Task: find the pressure at which the mean nearest-neighbour distance of TiCo6Mo (P-6m2) reaches 2.4344 Å, within 0.0020 Å. Calculations with PBEsol in VASP. Runs are available only at 0, 4, 8 and 16 GPa.

The first calculation, at 16 GPa, gives 2.3957 Å. 8 GPa was chosen next because pressure usually brings the atoms closer together and the value so far is too low. It gives 2.4141 Å. From a linear fit to the last two runs, target near -0.8 GPa. Closest setting 0 GPa gives 2.4349 Å. That meets the tolerance. No further runs needed.